At which share of Al replaced by Ga does the electronic permittivity of AlF3 (ReO3 type) reach 2.16, within 0.01? Calculations with PBEsol in VASP answer this. We are restricted to the settings 0, 33.3, 66.7 and 100 %, since these are the only ones for which calculations can be run.

The first run, at 66.7 %, gives 2.06. Too low, then. To learn which way the value moves, a second run is made at 100 %, yielding 2.16. The target of 2.16 is thus met within the tolerance, and the search ends.